The pressure at which the Fermi velocity of VGaGe2 (R3m) attains 4.491 ×10⁵ m/s, to within 0.004 ×10⁵ m/s, is to be determined. For this purpose, calculations are carried out with r2SCAN+rVV10 using VASP 6.6.1. All calculations were performed on structures that had been relaxed with PBE+D3(BJ) beforehand. The settings open to calculation are restricted to 0, 1, 2 and 3 GPa.

The first run, at 0 GPa, gives 4.573 ×10⁵ m/s. The first run was made at the outermost setting available, and the value it gave lies above the target. Only settings on one side therefore remain, and the next run is made at 1 GPa, which gives 4.541 ×10⁵ m/s.

From a straight line through the two most recent results, the target is expected at about 2.6 GPa. At 3 GPa, the closest setting available, 4.491 ×10⁵ m/s is obtained. Since this falls within the tolerance, the search is complete, three runs having been made.